**Biaxial strain in the (100) plane as a means of setting the mean nearest-neighbour distance of Ge5Sn (Imm2)**

The following runs, performed with MACE-MPA-0 in MACE, seek the biaxial strain in the (100) plane that brings the mean nearest-neighbour distance of Ge5Sn (Imm2) to 2.5197 Å, with a tolerance of 0.0010 Å. Calculations are available only at the following settings: 0, +0.8, +1.6 and +2.4 %.

At 0 %, the initial calculation yields 2.5064 Å. So far the result is too low. It is known that stretching a crystal usually moves its atoms apart. The search therefore moves to +1.6 %, which yields 2.5266 Å. A straight line through the last two runs reaches the target at about +1.05 %. The nearest available setting is +0.8 %, which gives 2.5193 Å. This value meets the target of 2.5197 Å within the tolerance, which concludes the search.